# Selecting among crystals of three elements by minimum direct gap

Which of 11 crystals of three elements has a minimum direct gap of 3.99 eV, within 0.10 eV? To answer this, the candidates are calculated one at a time with r2SCAN in the unnamed code. Before these calculations, the structures were relaxed with PBEsol. The candidates and their known values of mean atomic mass are shown below.

| candidate | mean atomic mass (u) |
|---|---|
| AlCuO2 (R-3m) | 30.6 |
| HfWO5 (Amm2) | 63.2 |
| VCu3S4 (P-43m) | 46.2 |
| Si2SnO6 (C222) | 30.1 |
| LiTaO3 (R-3c) | 47.2 |
| Na2ClF (R-3m) | 25.1 |
| Sc3InN4 (R-3m) | 38.2 |
| BiVO4 (P4/nbm) | 54.0 |
| Ba2ZnH6 (I4/mmm) | 38.5 |
| Ti4TeO7 (Pmm2) | 35.9 |
| Mg3CdO4 (Pm) | 31.2 |

Earlier results for crystals of three elements show that those with a higher mean atomic mass mostly have a smaller minimum direct gap. This guides the choice.

The first candidate is Ti4TeO7. Its minimum direct gap comes out as 0.36 eV.

The value is too low. So the search moves to a lower mean atomic mass. The next candidate is Si2SnO6 (30.1 u), which gives 3.93 eV.

The value is close enough to 3.99 eV. This crystal is therefore the answer.